## Screening crystals of space group C2 that contain oxygen for a chosen band gap

Goal: among 10 crystals of space group C2 that contain oxygen, find one whose band gap is 4.02 eV within 0.20 eV. Calculations use SCAN in VASP, one crystal at a time. Before the calculations, the structures were relaxed with PBEsol.

The table lists the known mean atomic mass of every candidate.

\begin{tabular}{lr}
\hline
candidate & mean atomic mass (u) \\
\hline
ZrHf3Sn2O2 & 112 \\
SnSiO4 & 35 \\
Li2TaNbO6 & 38 \\
Ti2GeO6 & 29 \\
SiGeO4 & 27 \\
Zr2Hf3SnO2 & 109 \\
ZrSi2O6 & 27 \\
TiSi2O6 & 22 \\
V2ZnCdO7 & 36 \\
Na3LiV4O12 & 24 \\
\hline
\end{tabular}

We use a trend from earlier results for crystals of space group C2 that contain oxygen: where the mean atomic mass is higher, the band gap is mostly smaller.

For Zr2Hf3SnO2, the first candidate, the band gap is 0.00 eV. The value is below the target. We move to a lower mean atomic mass and try Li2TaNbO6 (38 u), which gives 4.16 eV. That matches 4.02 eV. The search ends after two runs.